Using PBEsol in VASP 6.6.1, we search for the strain along [100] under uniaxial stress that gives HfGeSe4 (I4_1/a) a mean nearest-neighbour distance of 2.495 Å, within 0.001 Å. The choice is limited to -1.2, 0, +1.2 and +2.4 %, because runs were possible only at these settings.

A first run at +2.4 % results in 2.505 Å. Up to this point the value was too high. It is known that stretching a crystal usually moves its atoms apart, so the search moved to +1.2 % and obtained 2.500 Å.

From a straight line through the last two runs, the target should be reached near 0.0 %. The run at 0 %, the nearest available setting, gives 2.495 Å. This meets the target within the tolerance, which ended the search.